To find the biaxial strain in the (11-20) plane at which CdSe (wurtzite) has a density of 5.537 g/cm³ (within 0.007 g/cm³), I ran PBE+D3(BJ) calculations in CP2K. Only -1.6, -0.8, 0, +0.8 and +1.6 % are available as settings for the runs.

Starting at +0.8 %, the result is 5.462 g/cm³. So far the value is too low. The next setting follows from the fact that stretching a crystal usually lowers its density, which points to −0.8 %. Its result is 5.535 g/cm³. With this result inside the tolerance, the search is complete after two runs.